### Strain along [1-100] under uniaxial stress required for a target volume per atom in LiAgF2 (R-3m)

Task: find the strain along [1-100] under uniaxial stress at which the volume per atom of LiAgF2 (R-3m) reaches 12.492 Å³, within 0.010 Å³. Calculations with PBE in the unnamed code answer this. Calculations can be set up at -3, -2, -1 and 0 % and at no other settings.

Starting at 0 % gives 12.625 Å³.

The current value is too high, and stretching a crystal usually gives it more volume. The search therefore moves to −1 %. The result there is 12.554 Å³.

A straight line through the last two runs reaches the target near −1.9 %. The nearest available setting, −2 %, gives 12.487 Å³.

With this result inside the tolerance, the search ends. It took three runs.

Below, the runs appear in the order in which they were made, with their results.

```
strain (%)  volume per atom (Å³)
0                         12.625
−1                        12.554
−2                        12.487
```